### A prescribed mean nearest-neighbour distance for ZrTiSi2 (Pmn2_1) and the biaxial strain in the (001) plane required to reach it

The biaxial strain in the (001) plane at which the mean nearest-neighbour distance of ZrTiSi2 (Pmn2_1) attains 2.537 Å, to within 0.001 Å, is to be determined. For this purpose, calculations are carried out with MACE-MPA-0 using MACE 0.3.16. The settings open to calculation are restricted to -0.5, 0, +0.5 and +1 %.

The first run, at 0 %, gives 2.525 Å.

Because the current result is too low and stretching a crystal usually moves its atoms apart, the search proceeds to +0.5 %. The value found there is 2.531 Å.

From a straight line through the two most recent results, the target is expected at about +1.00 %. At +1 %, the closest setting available, 2.537 Å is obtained.

With this result the target of 2.537 Å is reached within the tolerance, and the search is ended.